Finding a prescribed density within crystals that contain oxygen

We look among 9 crystals that contain oxygen for one with a density of 7.14 g/cm³, within 0.20 g/cm³. The candidates are calculated one after the other with PBEsol, using GPAW 26.7.0. The mean atomic mass is already known for every candidate and is listed in the table below.

```
candidate	mean atomic mass (u)
LiO (P-62m)	11
ZrHfPb2O6 (Amm2)	78
ZrTiPb2O6 (Amm2)	65
CuAgO4 (Amm2)	39
Zr3Hf3O2 (C2)	105
MnIn4FeO8 (F-43m)	50
Zn2SeO (P-4m2)	56
Ba2SrTiMoO8 (R3m)	49
InAg5AsO6 (P312)	63
```

Within crystals that contain oxygen, earlier calculations suggest that a higher mean atomic mass usually comes with a higher density. That tendency guides which candidate is tried next. We start with Ba2SrTiMoO8. Its density is 5.02 g/cm³. As the result lies below the target, the next choice is ZrTiPb2O6, with a higher mean atomic mass of 65 u. It gives 8.03 g/cm³. From the last two results, a straight line suggests a mean atomic mass of about 60 u. The remaining candidate closest to this is InAg5AsO6 (63 u), giving 7.99 g/cm³. As the result lies above the target, the next choice is Zn2SeO, with a lower mean atomic mass of 56 u. It gives 5.72 g/cm³. This brings the search to a close after four runs. The target was 7.14 g/cm³, and the results indicate that the wanted crystal should have a mean atomic mass between 56 u and 63 u. Since no untried candidate lies between these values, nothing further is computed. The best approach came from InAg5AsO6, at 7.99 g/cm³.